Here is how I looked for the biaxial strain in the (100) plane that brings the volume per atom of MnCoNiPt (Pmmm) to 11.745 Å³, within 0.010 Å³. All runs used PBEsol in GPAW. Only -2.25, -1.5, -0.75 and 0 % are available as settings for these runs.

Starting at 0 %, the calculation gave 11.926 Å³.

With the current value too high, and given that stretching a crystal usually gives it more volume, the sensible next step was −1.5 %. It produced 11.746 Å³.

This lands close enough to the target of 11.745 Å³, and the search ended after two runs.